The question addressed here is at which biaxial strain in its plane the minimum optical phonon frequency of HfO2 (single layer) reaches 224.45 cm⁻¹, within 3.00 cm⁻¹. It is answered by PET-MAD-S 1.6 calculations in UPET 0.3.1. The available runs are restricted to -1.2, 0, +1.2 and +2.4 %, and no intermediate settings can be computed.

Starting at 0 %, the calculation returns 272.04 cm⁻¹. This exceeds the target. To establish which way the value changes, a second run is made at +1.2 %, with the result 250.48 cm⁻¹. From a linear estimate based on the last two runs, the target lies at about +2.6 %. The next run is therefore made at +2.4 %, the nearest available setting, and gives 226.49 cm⁻¹. The target, 224.45 cm⁻¹, is thus reached within the tolerance after three runs.

The table below lists every run from the preceding description, ordered by time of execution.

```
strain (%)	min. optical phonon at Γ (cm⁻¹)
0	272.04
1.2	250.48
2.4	226.49
```